Searching crystals that contain molybdenum for a target phonon-limited resistivity at 300 K

Which of 14 crystals that contain molybdenum has a phonon-limited resistivity at 300 K of 14.69 μΩ cm, within 1.00 μΩ cm? We calculate phonon-limited resistivity at 300 K for one candidate at a time, at the PBEsol level with the unnamed code.

Earlier calculations give the Drude plasma energy of each candidate, as listed below.

```
candidate          Drude plasma energy (eV)
HfTaMo4 (Cmmm)                          6.6
NbMoSi4 (Cmmm)                          4.0
Ru5Mo (P-6m2)                           7.2
TaWMo2 (Cmm2)                           6.9
TaMo5 (P4/mmm)                          7.5
ZrNbMo2 (Heusler)                       8.2
Ti2RuMoN2 (Imm2)                        3.1
W3Mo2 (I4/mmm)                          7.8
WMoC (Pmn2_1)                           6.0
TiMoN (I4_1md)                          3.2
WMo (P2_1/m)                            8.1
PtIrWMo (Pmm2)                          5.4
MoB2 (R-3m)                             6.2
TaNbMo2 (Heusler)                       8.2
```

Among crystals that contain molybdenum, a higher Drude plasma energy has mostly gone with a lower phonon-limited resistivity at 300 K in earlier results. The choice of candidates follows this trend.

Starting with PtIrWMo yields 11.84 μΩ cm. Since the value is too low, NbMoSi4 is tried next, having a lower Drude plasma energy of 4.0 eV. It yields 14.97 μΩ cm. This crystal is the one sought, and the search ends after two runs.